This section describes a search among 8 films with (11-20) faces for one whose electron affinity equals 3.63 eV, within 0.09 eV. Each candidate is calculated individually with HSEsol in VASP. The crystal structures used in these calculations had previously been relaxed with PBEsol. The table below lists the previously calculated band gap for each of the candidates.

\begin{tabular}{lrrr}
\hline
candidate & crystal structure & film & band gap (eV) \\
\hline
SnPbTeSe(11-20) & R3m & 8.7 Å & 1.139 \\
Hg2SeS(11-20) & P3m1 & 6.4 Å & 1.970 \\
AlGa2SbAs2(11-20) & P3m1 & 8.3 Å & 1.424 \\
KNaI2(11-20) & R-3m & 7.1 Å & 4.175 \\
GaInSb2(11-20) & P3m1 & 6.7 Å & 0.996 \\
SrCdF4(11-20) & R-3m & 7.9 Å & 6.042 \\
CdHg2Te3(11-20) & P3m1 & 9.2 Å & 1.455 \\
ZnHgS2(11-20) & – & 8 Å, S at the surface & 2.344 \\
\hline
\end{tabular}

Previous calculations on films with (11-20) faces show a tendency for the electron affinity to be smaller when the band gap is larger. This tendency informs the choice of the next candidate.

The first candidate is Hg2SeS(11-20), whose electron affinity comes out as 4.28 eV.

This is too high, so a crystal with a larger band gap is chosen next: ZnHgS2(11-20), with a band gap of 2.344 eV. It gives 4.16 eV.

From the last two results, a linear estimate indicates a band gap of approximately 3.996 eV. The next candidate is therefore KNaI2(11-20) (4.175 eV), with the result 1.83 eV.

No candidate remains to be evaluated within the expected interval. The results obtained and the selection rule place the band gap of the wanted crystal between 2.344 eV and 4.175 eV, and no untried candidate lies there. The nearest value found was 4.16 eV, for ZnHgS2(11-20).